### The pressure at which AlIn3AsP3 (Amm2) reaches a given lattice parameter a

At what pressure does the lattice parameter a of AlIn3AsP3 (Amm2) come to 3.8301 Å, within 0.0030 Å? This is answered by calculations with PBE, carried out in SIESTA 5.4.2. Within this data set, results can only be looked up at 0, 1, 2 and 3 GPa.

A first run is made at 0 GPa. It gives 3.8832 Å. The value so far is too high. Since pressure usually shortens the lattice parameters, the next run uses 2 GPa, which gives 3.8481 Å. From a straight line through the last two points, the target lies at about 3.0 GPa. The run at 3 GPa, which is closest to that, gives 3.8322 Å. Since this falls within the tolerance, the search is complete.

For reference, every run mentioned so far is collected in the following table in the order it was carried out.

| pressure (GPa) | a (Å) |
|---|---|
| 0 | 3.8832 |
| 2 | 3.8481 |
| 3 | 3.8322 |